Runs with PBE in ABINIT 10.8.3 are used to find the pressure at which TiSi2O6 (C222) reaches a band gap of 4.269 eV. A deviation of up to 0.020 eV is accepted. We can run at 0, 3, 6 and 12 GPa. No other settings are possible.

The search begins with a run at 12 GPa, which gives 4.439 eV. The first run sat at the edge of the available settings. Its value came out too high. All remaining candidates lie on one side, and 6 GPa is next. It yields 4.365 eV. A straight line through the last two runs reaches the target at about −1.8 GPa. The nearest available setting is 0 GPa. It gives 4.109 eV. The last two runs, joined by a straight line, hit the target near 3.8 GPa. The closest available setting is 3 GPa, which gives 4.266 eV. That is within the tolerance. The search ends at 3 GPa, with 4.266 eV, after four runs.